At what thickness of a film with (110) faces does the ionisation energy of BP (zinc blende) reach 5.740 eV, to within 0.020 eV? This is answered with a series of r2SCAN+D3(BJ) calculations in GPAW 26.7.0. These calculations start from structures that had already been relaxed with PBEsol. Runs are possible at 6.4, 11.2, 16 and 20.8 Å and at no other setting.

The first run, at 6.4 Å, gives 5.979 eV. The first run used a setting at the end of the available range, and its result was too high. Only settings on one side therefore remain, and the next to try is 16 Å, which gives 5.677 eV.

The runs at 6.4 Å and 16 Å fall on either side of the target. A run at 11.2 Å, which lies between them, yields 5.743 eV. With this value inside the tolerance, the workflow finishes.